This example shows how to search 9 crystals that contain tungsten for a density of 5.70 g/cm³, to within 0.07 g/cm³, by calculating the density of one candidate at a time with PBE+D3(BJ) in VASP.

We can make use of the mean atomic mass, which is known for every candidate and given in this table.

```
candidate	structure	mean atomic mass (u)
Re2W2SeS7	P3m1	86.96
NbWTeS3	P3m1	83.42
PtW3S8	P-6m2	83.59
Nb2W2Se5S3	P3m1	87.04
NbWMo2S8	Pmm2	60.43
ReWMo2S8	Pmm2	68.20
Au2WS4	P-42m	100.86
ZrTaW2Se6S2	Pm	98.15
W4As3Te2I3	Pm	133.00
```

We can use earlier results for crystals that contain tungsten here: those with a higher mean atomic mass mostly have a higher density, so this guides the choice.

The first candidate is PtW3S8. Its density comes out as 7.86 g/cm³. Too high. Following the rule of thumb, we move to a lower mean atomic mass and try NbWMo2S8 (60.43 u), which gives 5.72 g/cm³. This is within the tolerance, so this crystal is the one we were looking for.